Using VASP with rSCAN, we vary the strain along [001] under uniaxial stress for Ba3HfTi2O9 (Amm2) until its effective electron mass comes to 0.91 mₑ, within 0.01 mₑ. The crystal structures had been relaxed with PBE before these calculations. We can run the calculation at -1, 0, +1 and +2 %, but not at any other setting.

Starting from 0 %, the calculation returns 0.94 mₑ. Too high, but a single run does not tell us the direction. At +2 % the result is 1.00 mₑ. A linear estimate from the last two runs puts the target near -1.0 %. We run at -1 %, the closest available setting, and obtain 0.91 mₑ. This is within the tolerance, so the search stops here.